At which biaxial strain in the (001) plane does the mean nearest-neighbour distance of Cu2AuSn3 (Cm) come to 2.6346 Å, within 0.0010 Å? Calculations with MACE-MPA-0 in MACE 0.3.16 answer this. Runs are available only at the following settings: -1.5, -0.75, 0, +0.75 and +1.5 %.

The first run, at 0 %, gives 2.6481 Å. The value so far is too high. Since stretching a crystal usually moves its atoms apart, the next setting to try is -0.75 %, and it gives 2.6414 Å. A straight line through the last two runs reaches the target at about -1.51 %. The nearest available setting is -1.5 %, which gives 2.6348 Å. That is within the tolerance of the target, so the search ends after three runs in total.